## Pressure needed for In4As2PN (P-42m) to reach a target density

Calculations with GFN1-xTB in tblite 0.8.0 were run to find the pressure that brought the density of In4As2PN (P-42m) to 5.743 g/cm³ within 0.009 g/cm³. The available runs covered 0, 0.5, 1 and 2 GPa, and nothing in between or beyond.

A first calculation at 0 GPa returned 5.565 g/cm³. Because pressure raises the density, and because the value so far was too low, the search continued with 0.5 GPa. This run gave 5.611 g/cm³. A straight-line estimate through the last two results gave roughly 1.93 GPa. Rounded to the nearest available setting, 2 GPa, this yielded 5.740 g/cm³. This satisfied the target value, 5.743 g/cm³, within the tolerance. The search was stopped after three runs.